Which biaxial strain in the (0001) plane brings the volume per atom of ZnO (wurtzite) to 12.405 Å³, within 0.030 Å³? Calculations with MACE-MPA-0, done in MACE 0.3.16, settle this. Runs are possible only at 0, +1.5, +3 and +4.5 %.

At +1.5 %, the first run gives 12.612 Å³. The value is too high. We know that stretching a crystal usually gives it more volume. So we move to 0 %. The result is 12.416 Å³. This is within the tolerance. The search ends.